At which biaxial strain in the (0001) plane does the strain normal to the plane of Al2Co2Cu3 (R3m) come to -0.28 %, within 0.06 %? We answer this with PBEsol calculations in VASP. Calculations can be run at -1, -0.5, +0.5 and +1 % and at no other settings.

Run 1 at +1 % gives -0.58 %. It is known that a crystal that is stretched in a plane usually gets thinner across it. With the value too low, the next setting is -0.5 %, and it gives 0.29 %. By a straight line through the last two points, the target lies near +0.48 %. At +0.5 %, the closest available, the result is -0.29 %. That lies within tolerance of the target of -0.28 %. The search ends after three runs.